To find the biaxial strain in the (001) plane that brings the mean nearest-neighbour distance of CsSnI2Cl (Pmmm) to 3.174 Å, within a tolerance of 0.002 Å, a sequence of PBEsol calculations was run with VASP 6.6.1. It should be kept in mind that the available settings are limited to -0.5, 0, +0.5 and +1 %.

Starting at 0 %, one obtains 3.163 Å.

The result so far was too low, and since stretching a crystal usually moves its atoms apart, the next run used +1 %, which gave 3.179 Å.

Drawing a straight line through the last two points suggests roughly +0.69 %, so the run is made at the nearest setting, +0.5 %, which yields 3.171 Å.

The search thus closed without success. Between the adjacent settings +0.5 % and +1 % the result passes through the target of 3.174 Å, yet neither of them lies within the tolerance. The nearer is +0.5 %, which gives 3.171 Å, and linear interpolation between the two results points to a setting of about +0.69 %.

For reference, the table below lists every run discussed so far, arranged in the sequence in which it was performed.

| strain (%) | mean nearest-neighbour distance (Å) |
|---|---|
| 0 | 3.163 |
| 1 | 3.179 |
| 0.5 | 3.171 |